## Picking out one of the crystals of three elements by its minimum direct gap

The task is to pick, from 10 crystals of three elements, one with a minimum direct gap of 7.6 eV, allowing 0.2 eV either way. The minimum direct gap of each candidate is calculated with PBE0@PBE in GPAW 26.7.0, one at a time. Keep in mind that a different method, PBEsol, was used to relax the crystal structures before these calculations were done. Here are the candidates with their mean atomic mass, which is known in advance.

```
candidate                  mean atomic mass (u)
Hf3Si3N8 (R3)                              52.3
SnSiO4 (I4_1md)                            35.1
MgZn2O3 (C2)                               33.8
KLaSe2 (R-3m)                              84.0
CsAuSe (Cmcm)                             136.3
CdZnS2 (P6_3mc)                            60.5
MgGeO3 (Cmcm)                              29.0
NaMgF3 (cubic perovskite)                  20.9
Li4BrCl3 (C2/m)                            26.8
Zn2SeS (P-4m2)                             60.4
```

Our choice was guided by earlier results for crystals of three elements, which show that those with a higher mean atomic mass mostly have a smaller minimum direct gap.

We start with CdZnS2. Its minimum direct gap is 3.2 eV. We need to bring the value up, so the next crystal should have a lower mean atomic mass. We pick NaMgF3 (20.9 u) and get 9.5 eV. Drawing a straight line through the last two results, we expect the target near a mean atomic mass of 32.8 u. The closest remaining candidate is MgZn2O3 (33.8 u), which yields 4.0 eV. If the result changes linearly with the mean atomic mass through the last two points, the target lies at about 25.4 u. We therefore take Li4BrCl3, whose mean atomic mass of 26.8 u is the closest left, and get 7.6 eV. So this is the crystal that was sought, and the search ends at this point.